**Screening crystals that contain silicon for a target elastic constant C11**

The aim is to find, among 13 crystals that contain silicon, one with an elastic constant C11 of 381.46 GPa, to within 10.00 GPa. The elastic constant C11 is calculated with PET-MAD-S 1.6 in UPET 0.3.1, one candidate at a time. Earlier calculations supply the mean nearest-neighbour distance for the candidates, tabulated here.

\begin{tabular}{lrr}
\hline
candidate & structure & mean nearest-neighbour distance (Å) \\
\hline
WMoSi2Ge2 & P4mm & 2.61 \\
Si7SnC8 & R3m & 1.89 \\
FeSi & P2\_13 & 2.25 \\
YFe2Si2 & I4/mmm & 2.41 \\
Si4Ge4SnC & R3m & 2.32 \\
W2MoSi5Ge & I4mm & 2.59 \\
Zr2TiSi2 & P4/mbm & 2.60 \\
Y3Si2F & P-4m2 & 2.61 \\
SiGe7 & P3m1 & 2.44 \\
SiGe4SnN8 & R3m & 1.90 \\
HfSi5C6 & P3m1 & 1.91 \\
Si14GePb & P-42m & 2.39 \\
MgTi11Si8 & P4/m & 2.50 \\
\hline
\end{tabular}

The choice is guided by earlier results for crystals that contain silicon: where the mean nearest-neighbour distance is larger, the elastic constant C11 is mostly lower.

The search starts with Si7SnC8, which gives 432.38 GPa.

Above target. Next is HfSi5C6, whose mean nearest-neighbour distance is larger, at 1.91 Å. It returns 421.11 GPa.

As the value is above the target, FeSi is chosen next for its larger mean nearest-neighbour distance of 2.25 Å. It yields 375.05 GPa.

This crystal is the one sought, and the search ends.